## Determination of the shear strain between [0001] and [11-20] that yields a target band gap in ZnSiN2 (R-3m)

Using GPAW at the GLLB-SC level, we search for the shear strain between [0001] and [11-20] at which the band gap of ZnSiN2 (R-3m) equals 3.5 eV within 0.1 eV. Prior to these calculations, all structures had been relaxed using r2SCAN. The set of settings at which runs were possible comprises 0, +1.8, +3.6 and +5.4 % and no others.

The search starts at +1.8 % and returns 3.7 eV.

The first value is above the target, and a single point cannot show the trend. A run at +5.4 % therefore follows, giving 3.3 eV.

A linear estimate based on the last two runs places the target near +3.6 %. The closest available setting is +3.6 %, which yields 3.5 eV.

This falls within the tolerance, and the search is accordingly concluded.

A summary of all runs, arranged in the order in which they were made, is provided below.

| strain (%) | band gap (eV) |
|---|---|
| 1.8 | 3.7 |
| 5.4 | 3.3 |
| 3.6 | 3.5 |